Let's find, for GaRu (CsCl type), the biaxial strain in the (001) plane at which the in-plane stress is -2.53 GPa, allowing 0.50 GPa either way. The calculations are done with PBEsol in VASP. The runs available to us cover -1.5, -0.75, +0.75 and +1.5 %, and nothing in between.

The first run, at +0.75 %, gives 2.33 GPa. So far the result is too high. We know that more stretching needs more tensile stress. That points us to -0.75 %, which comes out at -2.43 GPa. Here the result is inside the tolerance, and the search is done after two runs.